Screening crystals that contain phosphorus to match a target longitudinal speed of sound

Which of 15 crystals that contain phosphorus had a longitudinal speed of sound of 7.48 km/s, within 0.20 km/s? To find out, we calculated the longitudinal speed of sound of one candidate at a time, using PET-OMat-S in UPET 0.3.1.

The following table shows the volume per atom for each candidate, taken from earlier calculations.

```json
[
  {"candidate": "TaNbP4", "structure": "Cm", "volume per atom (Å³)": 16.21},
  {"candidate": "OsP2", "structure": "Pnnm", "volume per atom (Å³)": 14.95},
  {"candidate": "CrWPN", "structure": "P3m1", "volume per atom (Å³)": 11.36},
  {"candidate": "GaBP2", "structure": "P-4m2", "volume per atom (Å³)": 15.92},
  {"candidate": "TaNbP8", "structure": "P4/mmm", "volume per atom (Å³)": 17.01},
  {"candidate": "Ag3PbP7", "structure": "P2_1/m", "volume per atom (Å³)": 22.00},
  {"candidate": "Al4P3N", "structure": "P-43m", "volume per atom (Å³)": 17.74},
  {"candidate": "Al5GaAsPN4", "structure": "P3", "volume per atom (Å³)": 14.04},
  {"candidate": "Li5MgP", "structure": "P4/mmm", "volume per atom (Å³)": 18.48},
  {"candidate": "Al3PN2", "structure": "Cmc2_1", "volume per atom (Å³)": 13.23},
  {"candidate": "In6SbAsP4", "structure": "Pm", "volume per atom (Å³)": 28.50},
  {"candidate": "Fe2PI", "structure": "R-3m", "volume per atom (Å³)": 16.27},
  {"candidate": "Al2Ga2As3P", "structure": "Fmm2", "volume per atom (Å³)": 22.92},
  {"candidate": "ZnCo6P4", "structure": "P-6m2", "volume per atom (Å³)": 11.27},
  {"candidate": "In2CdSnP4", "structure": "I-42m", "volume per atom (Å³)": 26.33}
]
```

We used a trend seen in earlier results for crystals that contain phosphorus: those with a larger volume per atom mostly had a lower longitudinal speed of sound. This guided which candidate we picked.

1. We began with In2CdSnP4 and obtained a longitudinal speed of sound of 4.63 km/s.
2. Since the value was too low, the next candidate needed a smaller volume per atom. We took TaNbP8 (17.01 Å³), which gave 6.08 km/s.
3. The last value was too low, so we looked for a smaller volume per atom. With 13.23 Å³, Al3PN2 fit, and it gave 9.52 km/s.
4. From a linear estimate through the last two points, the target lay near a volume per atom of 15.47 Å³. The nearest candidate left was GaBP2, with 15.92 Å³. Its result was 7.54 km/s.

Its result fell within the tolerance of the target, and we ended the search after four runs.